Search for a target maximum zone-centre phonon frequency without LO shift among crystals that contain hydrogen

Which of 12 crystals that contain hydrogen has a maximum zone-centre phonon frequency without LO shift of 2401.20 cm⁻¹, within 100.00 cm⁻¹? To answer this, the maximum zone-centre phonon frequency without LO shift is computed with PBEsol, using VASP 6.6.1, for one candidate at a time.

Values of the mean nearest-neighbour distance for the candidates are known from earlier calculations and are collected below.

```
candidate    structure  mean nearest-neighbour distance (Å)
MgH2              Pbcn                               1.9020
Na2GaH4ClO4     P4/nmm                               1.3942
CsKMnH6          F-43m                               1.9570
ZrH           P4_2/mmc                               2.0256
BaAlGeH           P3m1                               2.1480
SrScGeH          P-6m2                               2.4350
BaScSiH          P-6m2                               2.5010
YInH6O6            P-6                               1.1710
MgH2              Pa-3                               1.9536
ScHO2           Pmn2_1                               1.4203
BaZnFeH6         F-43m                               1.7967
NaCuH2S2            C2                               1.7330
```

For crystals that contain hydrogen, earlier results show a general trend: where the mean nearest-neighbour distance is larger, the maximum zone-centre phonon frequency without LO shift is mostly lower. This trend guides the choice.

The first calculation is made for Na2GaH4ClO4 and yields 3498.55 cm⁻¹.

Because the last result is too high, the search moves to a crystal with a larger mean nearest-neighbour distance, namely MgH2 (Pbcn) (1.9020 Å). The result is 1465.07 cm⁻¹.

From the last two results, a linear estimate puts the target at a mean nearest-neighbour distance of about 1.6682 Å. The best match among the remaining candidates is NaCuH2S2, with 1.7330 Å. It gives 2378.69 cm⁻¹.

This crystal meets the target of 2401.20 cm⁻¹ within the tolerance, and the search ends after three runs.